Search over biaxial strain in the (001) plane for a given mean nearest-neighbour distance in Ga8SbAs6P (Pmm2)

This section looks for the biaxial strain in the (001) plane at which the mean nearest-neighbour distance of Ga8SbAs6P (Pmm2) is 2.4839 Å, within 0.0010 Å. All runs use GFN1-xTB in tblite. The accessible settings are limited to -1, 0, +1 and +2 %, and no intermediate values can be run.

A first run at 0 % yields 2.4922 Å.

Physically, stretching a crystal usually moves its atoms apart. The value so far being too high, the next run uses -1 % and produces 2.4844 Å. This is within the tolerance of the target, and the search ends.